The question is at what strain along [100] under uniaxial stress the uniaxial stress of KLaSn2O6 (P4/mmm) equals -6.897 GPa, give or take 0.600 GPa. Each run is an SCAN calculation in VASP. The choice is limited to -2.4, -1.2, +1.2 and +2.4 %. Settings in between can't be run.

Run one is at +2.4 % and yields 5.880 GPa.

The value so far is too high. Since more stretching needs more tensile stress, the next setting to try is +1.2 %. It gives 3.086 GPa.

The last two runs, joined by a straight line, point to about -3.1 %. So the next run is at -2.4 %, the nearest setting available, and it gives -7.068 GPa.

That matches -6.897 GPa within the tolerance, so no more runs are needed.